Search for the biaxial strain in the (001) plane at which V3C2F (P-4m2) reaches a given maximum atomic spin moment

Goal: a maximum atomic spin moment of 0.712 μB for V3C2F (P-4m2), within 0.005 μB, by varying the biaxial strain in the (001) plane. All runs use PBE in GPAW. Runs are possible only at -0.75, 0, +0.75 and +1.5 %.

Run 1 at −0.75 %: 0.615 μB. The value from the first run, made at an end of the range, is too low. The settings left all lie on one side. The next run uses +0.75 % and yields 0.669 μB. From a straight line through the last two results, the target lies near +1.94 %. At +1.5 %, the closest available setting, the result is 0.711 μB. That is close enough to 0.712 μB, and no further runs are made.